**Finding the strain along [001] under uniaxial stress at which Mn2TeSe (P4/mmm) reaches a target band gap**

The question addressed here is which strain along [001] under uniaxial stress brings the band gap of Mn2TeSe (P4/mmm) to 0.72 eV, to within 0.01 eV, and it is answered by a series of r2SCAN calculations with VASP. The setup permits computations at -3, -1.5, 0, +1.5 and +3 %, and no further settings are included in the series.

Starting at 0 %, we obtain 0.77 eV. The first value is above the target, and to learn which direction to take, we perform a second run at +3 %, where the result is 0.67 eV. A straight line through the last two runs reaches the target at about +1.5 %. The nearest available setting is +1.5 %, and there the calculation gives 0.72 eV. The target of 0.72 eV is thus met within the tolerance, which concludes the search.